## Setting the density of Si6GeSn5 (P3m1) by means of the biaxial strain in the (0001) plane

This section determines the biaxial strain in the (0001) plane at which Si6GeSn5 (P3m1) has a density of 4.521 g/cm³, to within 0.008 g/cm³, using GFN1-xTB calculations in tblite 0.8.0. I could run the calculations only at the following settings: -3, -2, -1 and 0 %.

At 0 %, the first calculation yielded 4.360 g/cm³.

The last result was too low, and because stretching a crystal usually lowers its density, the following run used −1 %. It returned 4.417 g/cm³.

The last two runs, joined by a straight line, point to about −2.8 %. I therefore calculated at −3 % and obtained 4.522 g/cm³.

This meets the target: at −3 %, the value is 4.522 g/cm³. The search took three runs.